Among 10 films with (001) faces, we look for one with an ionisation energy of 5.2 eV, within 0.1 eV. Each candidate is calculated in turn with LDA in SIESTA.

The table lists the band gap of every candidate, taken from earlier calculations.

```
candidate        crystal structure                     film  band gap (eV)
Ca3Mg2Cl10(001)                  –  10 Å, Mg at the surface            4.8
MgZnO2(001)                      –  12 Å, Zn at the surface            1.3
TiO2(001)                     Pbcn                    7.3 Å            2.1
HfSO(001)                    P2_13                    8.4 Å            2.0
MgO(001)                 rock salt                    8.4 Å            4.0
Si(001)                    diamond         16.3 Å, H-capped            0.8
Sc2AlN3(001)                  Cmcm                    6.5 Å            0.6
NbInO4(001)                   P2/c                    5.1 Å            2.4
MgGeO3(001)                   Pnma                    9.9 Å            1.8
Sn(001)                    diamond          6.5 Å, H-capped            1.2
```

The choice of candidate follows a pattern seen earlier for films with (001) faces. Where the band gap is larger, the ionisation energy is mostly higher as well. We begin with TiO2(001). Its ionisation energy comes out as 6.8 eV. Since the value exceeds the target, Sc2AlN3(001) follows, with a smaller band gap of 0.6 eV. It yields 3.7 eV. A straight line through the last two results puts the target at a band gap of about 1.3 eV. Of the remaining candidates, MgZnO2(001) comes nearest, with 1.3 eV, and it gives 5.7 eV. Based on a straight line through the last two values, the target lies at a band gap of approximately 1.1 eV. The closest candidate not yet calculated is Sn(001), at 1.2 eV, and its result is 5.1 eV. This result lies within the tolerance, which identifies the crystal being searched for.